Calculations with PBEsol in GPAW serve to determine the share of Br replaced by Cl at which CsPbBr3 (cubic perovskite) reaches a lattice parameter a of 5.8717 Å, within 0.0100 Å. The accessible settings are limited to 0, 16.7, 83.3 and 100 %, and no intermediate values can be run.

At 100 %, the first run gives 5.6069 Å. Because the opening run used the extreme setting and fell short of the target, the remaining options all lie on one side of it. Next in line is 16.7 %, with a result of 5.8241 Å. The last step went the right way but not far enough, so the next run is at 0 %, further on. It gives 5.8670 Å. That result lies within the tolerance, so the search stops here after three runs.

Below, each run described above appears in the sequence in which it was performed.

| share replaced (%) | a (Å) |
|---|---|
| 100 | 5.6069 |
| 16.7 | 5.8241 |
| 0 | 5.8670 |